Objective: a bulk modulus of 196.5 GPa ± 10.0 GPa among 13 crystals that contain vanadium. Method: PET-OMat-S in UPET, one candidate per run.

Table of formation energies for all candidates, taken from earlier calculations:

```
candidate  structure  formation energy (eV/atom)
Ta3VCrC5         R3m                       -0.41
Ta2VN3           P-6                       -1.07
VCu3SeS3         R3m                       -0.59
V6PtSi          Pm-3                       -0.46
VW2Si6          C2/m                       -0.37
Ti2Ta2VN5      P-6m2                       -1.32
NbVCrN3        P-62m                       -0.85
V6BiSb         P-6m2                        0.05
VCrN2           Pmm2                       -0.94
Ta3V2CrC6       C2/m                       -0.42
VW2N3         Pmn2_1                       -0.62
TiNbVN3        P-6m2                       -1.26
V2GePb          Pmmm                        0.39
```

Among crystals that contain vanadium, a higher formation energy has mostly gone with a lower bulk modulus in earlier results, and the search uses this to choose the next candidate.

1. The search begins with V6BiSb, for which the result is 117.1 GPa.
2. Too low. Moving to a lower formation energy, Ta3VCrC5 (-0.41 eV/atom) is calculated and yields 275.4 GPa.
3. By a linear estimate the target corresponds to a formation energy of about -0.18 eV/atom. The nearest remaining candidate, VW2Si6 (-0.37 eV/atom), gives 198.3 GPa.

The value agrees with 196.5 GPa within tolerance, which identifies this crystal as the one being searched for.